Which of 10 crystals of space group P3m1 has a band gap of 1.48 eV, to within 0.06 eV? To answer this, the band gap is calculated for individual candidates in turn, using rSCAN in GPAW. The calculations were performed on structures that had been relaxed beforehand with PBE.

Known values of the mean atomic mass for the candidates are as follows.

```
candidate   mean atomic mass (u)
Al2Ga3InN6                  38.5
Si3Ge4Pb                    72.7
TaGaC2                      68.7
Si3GeC4                     25.6
Ga4Sb3As                    89.9
ZrSi3Ge4                    58.2
InBN2                       38.4
ZnCd2Te3                   112.2
YScGaN3                     40.9
Ga3AlN4                     36.5
```

Earlier results for crystals of space group P3m1 show that those with a higher mean atomic mass mostly have a smaller band gap. This guides the choice of the next candidate.

Starting with ZrSi3Ge4, the calculation yields a band gap of 0.26 eV.

With the result too low, a candidate with a lower mean atomic mass is selected, namely Si3GeC4 at 25.6 u. It yields 1.46 eV.

The crystal sought has thus been found after two runs.